Search over biaxial strain in the (001) plane for WSiGeO6 (P2). Goal: in-plane stress = 2.58 GPa within 0.30 GPa. Runs: PBE, VASP 6.6.1. Runs are available only at -2, -1, +1 and +2 %.

Run 1, at -2 %: -2.69 GPa. +1 % was chosen next because more stretching needs more tensile stress and the value so far is too low. It gives 1.29 GPa.

A line through the last two results gives about +2.0 %. Nearest setting is +2 %, result 2.57 GPa. This is within the tolerance around the target of 2.58 GPa, so the search ends here after three runs.